The band gap of KBe2BO3F2 (R-3c) is to reach 5.765 eV, within 0.010 eV, by a suitable choice of strain along [0001] under uniaxial stress. Calculations with LDA in VASP find it. Structures: relaxed with PBEsol before the calculations reported here. Only the settings -1.2, 0, +1.2 and +2.4 % can be used for runs.

The first run, at -1.2 %, gives 5.973 eV. Result of the first run: too high, at the end of the range. Hence the search continues on the one remaining side, with 0 %, which gives 5.906 eV. The last two runs, joined by a straight line, meet the target at about +2.5 %. At +2.4 %, the nearest setting, the result is 5.769 eV. This matches 5.765 eV within the tolerance, which ends the search.

The table below collects each run in turn, from first to last.

```
strain (%)  band gap (eV)
-1.2                5.973
0                   5.906
2.4                 5.769
```